Tuning the in-plane stress of BP (zinc blende) by biaxial strain in the (110) plane

The in-plane stress of BP (zinc blende) is to reach 5.48 GPa, within 1.00 GPa, by choice of the biaxial strain in the (110) plane. Runs use PBEsol in VASP 6.6.1. Runs are possible only at the following settings: -2.4, -1.2, +1.2 and +2.4 %.

The first run, at -1.2 %, gives -5.49 GPa. So far the result is too low, and because more stretching needs more tensile stress, the search moves to +2.4 %: 9.73 GPa.

Taking the last two runs as a straight line, the target falls at about +1.4 %. The closest setting available, +1.2 %, yields 5.07 GPa. This is within the tolerance. The search is complete after three runs.